The target is an elastic constant C33 of 65.91 GPa, with a tolerance of 9.00 GPa, among 10 crystals that contain barium. Each candidate is calculated separately with PBEsol in the unnamed code.

The formation energy of each candidate is already known from earlier calculations:

| candidate | formation energy (eV/atom) |
|---|---|
| BaNiCu2 (R3m) | -0.007 |
| BaSrSbCl (P4/mmm) | -1.602 |
| Ba2AlSbO6 (P4/mmm) | -2.498 |
| BaSrHfSnO6 (P4_2/mmc) | -2.860 |
| BaNbS3 (P6_3/mmc) | -1.569 |
| Ba3ZrNb2O9 (P-3m1) | -3.095 |
| Ba3Hf2PbO9 (P4/mmm) | -2.866 |
| Ba8Bi4H2O (I4/mmm) | -1.165 |
| BaSrCa2Sb2O (I4mm) | -1.703 |
| Ba2CaWO6 (I4/m) | -2.902 |

In earlier results for crystals that contain barium, the formation energy and the elastic constant C33 mostly move in opposite directions. A higher formation energy therefore points to a lower elastic constant C33, and that guides the choice.

The first candidate is Ba3ZrNb2O9, with an elastic constant C33 of 282.51 GPa.

That is too high, so the next pick has a higher formation energy: Ba8Bi4H2O, with -1.165 eV/atom. It gives 66.37 GPa.

That result is within the tolerance of the target, so this is the crystal the search was after.